Searching crystals of space group Pm for a given band gap

The aim is to find, among 10 crystals of space group Pm, a crystal whose band gap is 0.280 eV to within 0.050 eV. Candidates were calculated one after another using PBEsol in CP2K. The geometries were taken from an earlier relaxation performed with PBE.

For every candidate, the mean atomic mass is known beforehand and given below.

```
candidate,mean atomic mass (u)
Si2GePbO8,39
Al5GaAs5P,51
Hf2Ti2VSi3,73
Hf2Ti3Mo3N8,56
PdPtRu2Si4,77
SiGe,50
Co3NiSb3As5,81
NiCu3Sb3As5,82
Y4Sc2AlInN8,44
Si5PbN8,33
```

The selection is guided by earlier results for crystals of space group Pm: in these, a higher mean atomic mass mostly goes with a smaller band gap.

The first candidate is Si5PbN8, whose band gap comes out as 1.701 eV. The next candidate is PdPtRu2Si4, selected for its higher mean atomic mass of 77 u, since the previous value was too high. Its result is 0.000 eV. Linear estimate from the last two results: a mean atomic mass of about 70 u. The closest remaining candidate is Hf2Ti2VSi3, at 73 u. It gives 0.000 eV. As the result falls short of the target, the search moves to a lower mean atomic mass. The next candidate, Hf2Ti3Mo3N8 (56 u), yields 0.000 eV. To raise the result, a candidate with a lower mean atomic mass is needed. SiGe, at 50 u, gives 0.285 eV. This is the crystal that was looked for, and the search concludes after five runs.